# Searching crystals that contain gallium for one with a wanted entropy at 298 K

I looked for a crystal with an entropy at 298 K of 36.61 J/(K·mol of atoms), within 0.60 J/(K·mol of atoms), among 10 crystals that contain gallium, working through them one at a time with PET-OMAD-S in UPET. The mean atomic mass, which did not need calculating, is given for each candidate in the table below.

```
candidate	structure	mean atomic mass (u)
Sr3Ga3Si2GeH3	R3	50
LiGaGe	half-Heusler	50
GaAgTe2	I-42d	108
GaMo3	Pm-3n	89
Ga2InP3	Imm2	58
GaInSb2	P-4m2	107
GaF3	R-3c	32
Ga2InSb3	Imm2	103
Ga2Pt	antifluorite	112
Ga2InP3	P3m1	58
```

For crystals that contain gallium, earlier results show the mean atomic mass and entropy at 298 K mostly rise together: where the mean atomic mass is higher, the entropy at 298 K is mostly higher as well. That guided the choice. For GaF3, the first one I calculated, the result was 22.02 J/(K·mol of atoms). This was too low, which called for a higher mean atomic mass. I chose Ga2InSb3 at 103 u, and the result was 41.37 J/(K·mol of atoms). A straight line through the last two results puts the target at a mean atomic mass of about 86 u. Of the crystals left, GaMo3 comes nearest, at 89 u, and it gave 28.27 J/(K·mol of atoms). After three runs, the search has come up empty. Going by the results so far and the rule we used to pick candidates, the crystal we want should have a mean atomic mass between 89 u and 103 u, but none of the untried candidates falls in that range. The closest we got was Ga2InSb3's, at 41.37 J/(K·mol of atoms).